We seek the strain along [001] under uniaxial stress at which MgO (rock salt) has a minimum direct gap of 5.58 eV, to within 0.01 eV, and we use r2SCAN in VASP to find it. The calculations cover only the settings -1, 0, +1 and +2 %.

The search opens with a run at 0 %. It yields 5.73 eV.
Too high a value and only one run leave the direction open. A second calculation at -1 % returns 5.78 eV.
The step takes us further from the target, so we reverse direction and calculate at +1 %. This gives 5.66 eV.
A straight line through the last two runs reaches the target at about +2.3 %. The nearest available setting is +2 %, and it gives 5.58 eV.
With this value inside the tolerance, the search stops. It takes four runs in all.

For reference, the next table gathers all of these runs in the sequence in which they were performed.

| strain (%) | minimum direct gap (eV) |
|---|---|
| 0 | 5.73 |
| -1 | 5.78 |
| 1 | 5.66 |
| 2 | 5.58 |